Searching crystals of space group Cm that contain phosphorus for a target shear modulus

Goal of this workflow: among 9 crystals of space group Cm that contain phosphorus, find one whose shear modulus is within 1.0 GPa of 33.7 GPa. The candidates are calculated one at a time in UPET at the PET-OMAD-S level.

The table below lists the formation energy of each candidate, taken from earlier calculations.

```
candidate	formation energy (eV/atom)
In4SbAs2P	-0.15
AlGa2In2P5	-0.34
Ga4SbAs2P	-0.26
AlGa3B2P6	-0.28
Ga3In3As2P4	-0.26
Al4GaInP6	-0.47
Nb3AsP2	-0.98
AlIn2AsP2	-0.29
Al4SbAs2P	-0.36
```

Previous results for crystals of space group Cm that contain phosphorus show shear modulus mostly decreasing as formation energy increases, so the candidates are chosen with that in mind.

The first candidate is Al4GaInP6, and its shear modulus comes out at 39.5 GPa.

The result is above the target. Next is Al4SbAs2P, whose formation energy is higher at −0.36 eV/atom, and it comes out at 33.9 GPa.

Since the value is within the tolerance, this is the crystal the search was meant to find.